For BAs (zinc blende), we searched for the share of As replaced by Sb yielding a bulk modulus of 99.76 GPa within 2.00 GPa, with each run calculated at the PET-OMAD-S level in UPET. Runs can be carried out only at 0, 33.3, 66.7, 83.3 and 100 %, with no intermediate settings.

Starting at 83.3 %, we obtain 104.73 GPa. With the value above the target and only one point available, we added a run at 33.3 %, which yields 120.00 GPa. From a straight line through the last two points, the target should lie at roughly 100 %. The run at 100 %, the nearest setting available, yields 99.05 GPa. With this result inside the tolerance, the search stops, having taken three runs in total.